Search among crystals that contain titanium for a target mean nearest-neighbour distance

This report covers a search among 12 crystals that contain titanium for a mean nearest-neighbour distance of 2.07 Å within 0.03 Å. Each candidate is calculated separately with PBE in ABINIT.

The known mean atomic mass of each candidate is listed below.

```
candidate    structure  mean atomic mass (u)
NaTi2BiO6           R3                    42
ZrTi           WC type                    70
Sr2ZrTiO6         I4/m                    41
SrTi2PbO6        I-42m                    49
TiS            WC type                    40
TiMo         CsCl type                    72
TiTa            P4/mmm                   114
Ti2PdPtSiGe       Pmm2                    83
TiO2          P4_2/nmc                    27
HfTiO4          I4_1md                    48
SrTiO3            P4mm                    37
SrTi2PbO6       P4/mmm                    49
```

Guiding rule, from earlier results for crystals that contain titanium: the mean atomic mass and the mean nearest-neighbour distance mostly rise together, so a higher mean atomic mass points to a larger mean nearest-neighbour distance.

The search begins with TiS, for which the result is 2.48 Å.

The value exceeds the target. Next is TiO2, which has a lower mean atomic mass (27 u). Result: 1.89 Å.

A straight line through the last two results puts the target at a mean atomic mass of about 31 u. Of the remaining candidates, SrTiO3 (37 u) is nearest. It gives 2.07 Å.

This is the crystal that was looked for, and the search ends.